To find out at which biaxial strain in the (0001) plane the volume per atom of Ga2In2GeTe5 (R3m) equals 26.30 Å³ within 0.02 Å³, a series of PBEsol runs was made in VASP 6.6.1. Runs exist for -1.5, -1, -0.5 and 0 % and for no other settings.

At -0.5 %, the first result is 26.51 Å³. The value so far is too high. Since stretching a crystal usually gives it more volume, the next setting to try is -1.5 %, which gives 26.29 Å³. This lands within the tolerance around the target of 26.30 Å³, so no further runs are needed.